The aim is to find the biaxial strain in the (001) plane at which BaLaPbPO6 (F-43m) has a band gap of 2.664 eV to within 0.009 eV. Each run is a PBEsol calculation in VASP. The accessible settings are limited to 0, +1, +2 and +3 %.

We start at 0 % and obtain 2.794 eV.
Since the first run, at the extreme setting, came out too high, the search can only move in one direction. +2 % comes next and gives 2.667 eV.
This is within the tolerance, so the search ends after two runs.